Among 15 zinc vacancies in crystals that contain sulfur, one with a defect formation energy of 3.601 eV (tolerance 0.060 eV) is sought. Each candidate is calculated in turn at the SevenNet-l3i5 level in SevenNet 0.13.0.

Values of maximum shift of a host atom for each candidate, from earlier calculations, are listed below.

```
candidate,crystal structure,defect,max. shift of a host atom (Å)
MgZn2S3,P3m1,"Zn vacancy (site 2 of 2), cell of 23 atoms",0.107
Zn3Cd2SeS4,R3m,"Zn vacancy (next to 4 S), cell of 39 atoms",0.130
Zn4S3O,P-43m,"Zn vacancy, cell of 31 atoms",0.468
Zn3Cd2Te2S3,R3m,"Zn vacancy (site 2 of 3), cell of 29 atoms",0.314
Zn2Cd3SeS4,R3m,"Zn vacancy (next to 3 S and 1 Se), cell of 29 atoms",0.226
Na2ZnS2,Ibam,"Zn vacancy, cell of 29 atoms",0.834
Zn2SeS,R3m,"Zn vacancy (next to 3 S and 1 Se), cell of 27 atoms",0.168
Cu2ZnSnS4,I-4,"Zn vacancy, cell of 31 atoms",0.139
Zn2Cd3S5,Cm,"Zn vacancy (site 2 of 2), cell of 29 atoms",0.126
ZnS,wurtzite,"Zn vacancy, cell of 35 atoms",0.089
ZnHgSeS,R3m,"Zn vacancy, cell of 27 atoms",0.243
Zn3TeSeS,P3m1,"Zn vacancy (next to 3 S and 1 Se), cell of 23 atoms",0.147
Zn2Cd2TeS3,Pmm2,"Zn vacancy (next to 2 S and 2 Te), cell of 31 atoms",0.294
Zn6SeS5,P3m1,"Zn vacancy (site 5 of 6), cell of 35 atoms",0.285
Zn4TeSeS2,Pm,"Zn vacancy (site 2 of 4), cell of 31 atoms",0.325
```

In earlier results for zinc vacancies in crystals that contain sulfur, maximum shift of a host atom and defect formation energy mostly change in opposite directions. Candidates are chosen accordingly.

Starting with the Zn vacancy in ZnHgSeS, the result is 1.994 eV. The result falls short of the target. The next candidate has a smaller maximum shift of a host atom: the Zn vacancy in ZnS (0.089 Å), which gives 3.570 eV. This is the required crystal. The search is complete after two runs.